## Matching a required maximum atomic spin moment among crystals of space group Cmcm

Which of 8 crystals of space group Cmcm has a maximum atomic spin moment of 2.58 μB, within 0.20 μB? The maximum atomic spin moment is calculated with PBE+U in VASP, one candidate at a time. Earlier calculations give the volume per atom of each candidate:

```
candidate    volume per atom (Å³)
LaGdHg4Rh2                   23.2
HfTlCoF7                     14.9
V2AlF9                       14.9
Ca3NiRu2O9                   12.0
CrCo2O5                      10.2
Eu2LuRh2Si3                  21.3
Sr3FeRu2O9                   12.7
Gd2Ru3Sn9                    22.4
```

Among crystals of space group Cmcm, a larger volume per atom has mostly gone with a larger maximum atomic spin moment in earlier results, and the search uses this as a guide. First comes Sr3FeRu2O9. Its maximum atomic spin moment is 4.22 μB. This is too high, so the next candidate has a smaller volume per atom: CrCo2O5, at 10.2 Å³. It gives 2.59 μB. The result lies within the tolerance, so this crystal is the one sought. The search took two runs.